We want to find the pressure at which the density of states near the Fermi level of NiAgAsCl (R3m) comes to 0.455 states/eV per atom, to within 0.010 states/eV per atom, using PBEsol calculations in Quantum ESPRESSO 7.5. The available settings are 0, 5, 10 and 20 GPa, and any answer must come from this list.

The first run, at 0 GPa, gives 0.654 states/eV per atom. The first run already used the setting at the end of the range, and its value came out too high. Only settings on one side remain, so the next run used 5 GPa, which gave 0.584 states/eV per atom.

From a linear estimate through the last two points, the target lies near 14.2 GPa. We ran the closest available setting, 10 GPa, and obtained 0.528 states/eV per atom. The last two runs define a straight line that crosses the target at about 16.5 GPa. At 20 GPa, the closest setting we can use, the result is 0.450 states/eV per atom. This result is inside the tolerance, so the search is complete.